Using MS-PBEl in VASP, the formation energy was computed candidate by candidate to find, among 10 crystals of space group R-3m, one at -1.33 eV/atom within 0.06 eV/atom.

For all candidates, the mean atomic mass was available beforehand and is listed below.

| candidate | mean atomic mass (u) |
|---|---|
| KScS2 | 37.0 |
| V2GaC | 45.9 |
| CoNiO2 | 37.4 |
| Hf2GaC | 109.7 |
| NaScS2 | 33.0 |
| Ti2GaC | 44.4 |
| CoNiSe2 | 68.9 |
| Ta2WB6 | 67.8 |
| TaW2B6 | 68.2 |
| Nb2GaC | 66.9 |

Earlier results for crystals of space group R-3m showed that those with a higher mean atomic mass mostly had a higher formation energy. This trend guided the choice of candidates. We began with TaW2B6, which gave -0.23 eV/atom. The value lay above the target, and the search moved to a lower mean atomic mass. The candidate KScS2, with a mean atomic mass of 37.0 u, gave -1.82 eV/atom. A linear estimate from the last two results indicated a mean atomic mass of about 46.6 u. The nearest remaining candidate, V2GaC (45.9 u), yielded -0.47 eV/atom. Drawing a straight line through the last two results gave an estimated mean atomic mass of about 40.2 u. The closest remaining candidate was CoNiO2, with 37.4 u, which gave -0.95 eV/atom. The search terminated after four runs without identifying the wanted crystal. Its mean atomic mass was constrained by the results and the guiding rule to lie between 37.0 u and 37.4 u, yet the untried candidates all lay outside this range. The result closest to it was -0.95 eV/atom, obtained for CoNiO2.